The task is to find a crystal with a density of 12.2 g/cm³, within 0.3 g/cm³. There are 12 crystals that contain vanadium to choose from. We calculate them one by one with LDA in Quantum ESPRESSO 7.5.

The mean atomic mass is already known for every candidate. The table lists it.

| candidate | mean atomic mass (u) |
|---|---|
| TiVCN (P4/mmm) | 31.2 |
| VOF (P2_1/c) | 28.6 |
| VC (rock salt) | 31.5 |
| V3Ir (Pm-3n) | 86.3 |
| Ta2VC3 (Immm) | 74.8 |
| Nb4VN5 (P-6m2) | 49.3 |
| TaNbVN3 (P-6m2) | 61.1 |
| Hf3V2CN4 (R-3m) | 70.5 |
| Nb3V3As2 (R32) | 72.7 |
| Sr2VMoO6 (P4/mmm) | 41.8 |
| Ti3VSi8 (Amm2) | 34.9 |
| VPd3 (Cu3Au type) | 92.6 |

Earlier results for crystals that contain vanadium show a pattern. Those with a higher mean atomic mass mostly have a higher density. We use this to choose the next candidate.

1. Our first choice is TaNbVN3. The calculated density is 10.4 g/cm³.
2. This is too low. So we pick a crystal with a higher mean atomic mass: Ta2VC3, with 74.8 u. It gives 12.3 g/cm³.

This is the crystal we want. It took two runs to find it.